At which biaxial strain in the (0001) plane does the minimum direct gap of AlInO3 (R3c) reach 2.45 eV, within 0.02 eV? I answer this with PBEsol calculations in VASP. You can choose among -2, -1, 0, +1 and +2 %, since these are the settings at which runs can be done.

My first run, at +2 %, gives 2.19 eV. Because the first setting was already the last one available in its direction, a value that is too low leaves me with one side to search. I pick 0 % and obtain 2.40 eV. The last step went the right way but not far enough, so I go further, to -2 %. This gives 2.55 eV. By a straight line through the two most recent points, the target lies at about -0.7 %. At -1 %, the closest setting I can use, I get 2.48 eV. The search ends without a match. The target of 2.45 eV lies between the results for -1 % and 0 %, which are neighbours, yet both miss the tolerance. I report -1 % as the closest, with 2.48 eV. Interpolating linearly between the two gives about -0.6 %.